The aim was to find the pressure at which Cu2ZnSnS4 (I-4) attained a lattice parameter c of 10.521 Å within 0.020 Å. Calculations were performed with r2SCAN in VASP 6.6.1. Only the settings 0, 4, 8 and 16 GPa were available for the calculations.

The starting point was 0 GPa, with a result of 10.821 Å. The next step followed from the fact that pressure usually shortens the lattice parameters. Given that the value so far was too high, 8 GPa was evaluated and produced 10.530 Å. This value fell within the tolerance, so the search was concluded after two runs.